The biaxial strain in its plane at which SnSeS (single layer) reaches a target minimum direct gap

The aim is to find the biaxial strain in its plane at which the minimum direct gap of SnSeS (single layer) reaches 1.01 eV, to within 0.01 eV. The minimum direct gap is calculated with PBEsol in SIESTA. Calculations are available only at the following settings: 0, +0.75, +1.5 and +3 %.

The search begins at +3 %, which gives 1.09 eV.

With the first value too high at an end of the available range, all remaining settings lie on one side of it. Next comes +1.5 %, at which the result is 1.04 eV.

A linear estimate based on the last two runs gives about +0.60 %. Taking the nearest available setting, +0.75 %, the result is 1.01 eV.

This is within the tolerance, and the search ends after three runs.